**Screening films that contain niobium by density of states near the Fermi level**

Which of 14 films that contain niobium has a density of states near the Fermi level of 0.628 states/eV per atom, within 0.030 states/eV per atom? We calculate the density of states near the Fermi level for one candidate at a time with PBEsol in the unnamed code.

Earlier calculations give the mean nearest-neighbour distance for every candidate. These values are collected in the following table.

| candidate | crystal structure | film | mean nearest-neighbour distance (Å) |
|---|---|---|---|
| TaNbC2(11-20) | P-6m2 | 9.3 Å | 2.08 |
| NbVSe4(001) | P2_1/c | 11.5 Å | 2.40 |
| NbMnSi2(001) | P2_1 | 14.3 Å | 2.35 |
| Nb2AlN3(100) | C2/m | 14.0 Å | 2.04 |
| Ta2NbV2Si2Ge2(001) | – | 13 Å, V at the surface | 2.59 |
| Zr2Nb3Rh5(101) | – | 11 Å, Zr at the surface | 2.69 |
| NbNi4P2(001) | P4_2/mnm | 3.5 Å | 2.29 |
| TaNb4Mo5(110) | P4/mmm | 6.8 Å | 2.72 |
| Nb5W2(100) | I4/mmm | 4.8 Å | 2.63 |
| Nb2AsP(010) | Imm2 | 5.1 Å | 2.50 |
| NbMoN2(11-20) | P-6m2 | 8.7 Å | 2.10 |
| TaNbN(11-20) | P3m1 | 7.7 Å | 2.08 |
| Nb3W3S2O10(100) | – | 10 Å, S at the surface | 2.03 |
| NbRh(101) | – | 11 Å, Nb at the surface | 2.65 |

The search is guided by earlier results for films that contain niobium: where the mean nearest-neighbour distance is larger, the density of states near the Fermi level is mostly higher too. Starting with Nb3W3S2O10(100), we get 0.532 states/eV per atom. The value is too low. NbMoN2(11-20), with a larger mean nearest-neighbour distance of 2.10 Å, comes next and gives 0.413 states/eV per atom. The rule of thumb fails for NbMoN2(11-20), whose result moved away from the target. Since the mean nearest-neighbour distance is not the only factor, we keep searching. Since the value is below the target, the next choice is NbMnSi2(001), whose mean nearest-neighbour distance is larger at 2.35 Å. The result is 0.641 states/eV per atom. The search ends with this crystal, which meets the target after three runs.